Which of 10 crystals that contain lanthanum has a maximum zone-centre phonon frequency without LO shift of 783.23 cm⁻¹, within 20.00 cm⁻¹? We calculate the maximum zone-centre phonon frequency without LO shift one candidate at a time with MACE-MPA-0 in MACE 0.3.16. Previous calculations supply the volume per atom for all candidates. We list them here.

| candidate | volume per atom (Å³) |
|---|---|
| RbLaRu2O6 (P4/mmm) | 12.90 |
| NaLaHf2O6 (Amm2) | 13.95 |
| KLaTaInO6 (P4mm) | 14.08 |
| KLaZrTiO6 (P2/m) | 13.30 |
| LaTe (rock salt) | 34.10 |
| NaLaTi2O6 (P4/mmm) | 11.96 |
| La2VCrO6 (P4/mmm) | 12.26 |
| LaTiSe2N (I2_12_12_1) | 20.14 |
| Ba2LaInCu2O7 (Pmm2) | 15.40 |
| La4Mn3RuSi4 (Pmm2) | 21.19 |

For crystals that contain lanthanum, earlier results link a larger volume per atom to a lower maximum zone-centre phonon frequency without LO shift in most cases, and we pick candidates accordingly. For Ba2LaInCu2O7, the first candidate, we get 502.78 cm⁻¹. Since the value is too low, we try NaLaTi2O6, which has a smaller volume per atom (11.96 Å³). It gives 780.58 cm⁻¹. That makes this crystal the one we want, and we stop here.